We search 11 crystals that contain cadmium for one with a Debye temperature of 204.9 K, within 7.0 K. Each candidate is calculated separately with PBE in VASP.

For all candidates, the mean atomic mass is known in advance:

```
candidate             mean atomic mass (u)
CdPb2Se3 (P-3m1)                     127.3
Ca2ZnCdS4 (P4/mmm)                    48.3
MgZn2CdTe2Se2 (Cmm2)                  85.1
CdHgS2 (R3m)                          94.3
MgZnCd2Se2S2 (Fmm2)                   67.1
In2CdO4 (spinel)                      58.0
Zn2CdHg3S6 (P3m1)                     86.4
MgZnCd2Te4 (I-4)                     103.1
ZnCdTe2 (Pmc2_1)                     108.2
Zn6BeCdS8 (P-42m)                     48.1
ZnCd2Te3 (P3m1)                      112.2
```

In crystals that contain cadmium, a lower Debye temperature mostly goes with a higher mean atomic mass, according to earlier results. This guides the search.

We start with MgZnCd2Te4, which gives 176.4 K. Below target. CdHgS2 has a lower mean atomic mass, 94.3 u, and gives 188.5 K. Fitting a straight line to the last two results points to about 82.4 u in mean atomic mass. Among those left, MgZn2CdTe2Se2 is nearest with 85.1 u. Its result is 208.9 K. The result meets the target of 204.9 K, so this is our crystal.